# Finding a chosen mean nearest-neighbour distance among crystals of space group Cm

Which of 11 crystals of space group Cm has a mean nearest-neighbour distance of 2.505 Å, within 0.030 Å? The mean nearest-neighbour distance is calculated for one candidate at a time. The calculations use MACE-MPA-0+D3(BJ) in MACE.

For each candidate, the mean atomic mass is known in advance. It is shown below.

| candidate | mean atomic mass (u) |
|---|---|
| Mg2ZnCdSe2S2 | 56.1 |
| Bi3Sb3Te6SeS2 | 126.7 |
| Hg5Te3Se2 | 154.4 |
| Zn2Al3GaO8 | 29.2 |
| ZrHf2GeO8 | 54.1 |
| Sn3Se2S4 | 71.4 |
| TiSn2Se2S4 | 63.5 |
| MgSn5O6 | 59.5 |
| CdGe2SnN4 | 54.1 |
| Al5InP6 | 36.3 |
| LaScTa2O8 | 56.1 |

The choice is guided by earlier results. In crystals of space group Cm, the mean atomic mass and the mean nearest-neighbour distance mostly rise together. A higher mean atomic mass points to a larger mean nearest-neighbour distance. Start with Bi3Sb3Te6SeS2. The calculation gives 2.979 Å. The value is too high. The next crystal, Sn3Se2S4, has a lower mean atomic mass: 71.4 u. It gives 2.606 Å. That is too high. So the next crystal should have a lower mean atomic mass. The choice is TiSn2Se2S4, with a mean atomic mass of 63.5 u. It gives 2.526 Å. This meets the target. The crystal is TiSn2Se2S4, with 2.526 Å.